Among 11 crystals that contain oxygen, we looked for one with a band gap of 4.27 eV, within 0.20 eV. The band gap was calculated with G0W0@HSE06 in VASP, candidate by candidate. We did not relax the structures here. That had been done earlier with HSE06. The mean atomic mass was already known for every candidate. It is listed below.

```
candidate                  mean atomic mass (u)
TiGeO4 (I-4)                              30.75
Al2O3 (R-3c)                              20.39
SiGeO4 (I-4)                              27.45
Ba2TaBiO6 (C2/m)                          76.06
TiSi3O8 (P3m1)                            21.68
Ca2Ti2S3O3 (Fmm2)                         32.01
GeSnO4 (I-4)                              42.56
SrCaSn2O6 (P4/mmm)                        46.11
YCuSO (P4/nmm)                            50.13
LaAlO3 (cubic perovskite)                 42.78
Ca2Ti2SO5 (Fmm2)                          28.79
```

Earlier results for crystals that contain oxygen showed a pattern. Those with a higher mean atomic mass mostly had a smaller band gap. This guided the choice.

The first candidate was TiGeO4. Its band gap came out as 7.76 eV. That was too high. So a crystal with a higher mean atomic mass came next: YCuSO, with 50.13 u. It gave 2.61 eV. Fitting a straight line to the last two results gave a mean atomic mass of about 43.88 u. The next run was on LaAlO3, with 42.78 u. The value was 5.27 eV. We drew a straight line through the last two results. It reached the target at a mean atomic mass of about 45.54 u. The closest remaining candidate was SrCaSn2O6 (46.11 u). It gave 4.14 eV. That result lay within the tolerance. This was the crystal looked for, found after four runs.